The target is a mean nearest-neighbour distance of 2.430 Å for W2MoSe3S3 (single layer), with a tolerance of 0.007 Å. We vary the share of S replaced by Te and compute each setting with PBEsol in GPAW 26.7.0. The setup permits runs at 0, 33.3, 66.7 and 100 %. No intermediate or further settings enter the calculation.

At 66.7 %, the first calculation yields 2.516 Å. The result exceeds the target. We test 33.3 % to learn which way the value moves and get 2.480 Å. Not far enough yet. The next run goes on to 0 % and returns 2.433 Å. This lies within the tolerance, and the search ends after three runs.